Screening crystals with the wurtzite structure by density

Our search covers 8 crystals with the wurtzite structure. The target is a density of 5.265 g/cm³ with a tolerance of 0.100 g/cm³. Each step is one calculation with revPBE in VASP. The table below gives the mean atomic mass of each candidate, which is known in advance.

```
candidate  mean atomic mass (u)
ZnO                       40.69
GaAs                      72.32
ZnS                       48.72
CdO                       64.20
NaCl                      29.22
InAs                      94.87
GaP                       50.35
BP                        20.89
```

In earlier results for crystals with the wurtzite structure, crystals with a higher mean atomic mass mostly show a higher density. The choice of candidate follows this trend.

The first candidate is GaAs, which gives 4.946 g/cm³.

Too low. To bring the value up, we move to a higher mean atomic mass. The next candidate is InAs with 94.87 u, and it gives 5.191 g/cm³.

This crystal meets the target of 5.265 g/cm³. The search took two runs.